### Matching a set mean nearest-neighbour distance within crystals that contain aluminium

This section looks for a crystal among 10 crystals that contain aluminium whose mean nearest-neighbour distance is 1.933 Å, within 0.020 Å. Candidates are calculated one after another with PBEsol+D3 in GPAW.

The mean atomic mass is already known for every candidate and is listed below.

```
candidate	structure	mean atomic mass (u)
Zn3Al3SbAs2Se3	Cm	65.5
AlGaInAs3	P3m1	72.7
ZnAlGaSe4	I-4	68.3
GaAlP2	Pmn2_1	39.7
AlO	I4/mmm	21.5
GaAlN2	Pmn2_1	31.2
AlB3P4	Amm2	22.9
Al3GaH12	R-3m	10.2
AlB2SbP2	P3m1	38.7
Al6AsP5	P3m1	32.6
```

Among crystals that contain aluminium, a higher mean atomic mass has mostly gone with a larger mean nearest-neighbour distance in earlier results, and the search uses this as a guide. Starting with Zn3Al3SbAs2Se3, the calculation gives 2.430 Å. With the result too high, AlO follows, having a lower mean atomic mass of 21.5 u. It gives 1.926 Å. This is the crystal that was looked for, so the search ends here.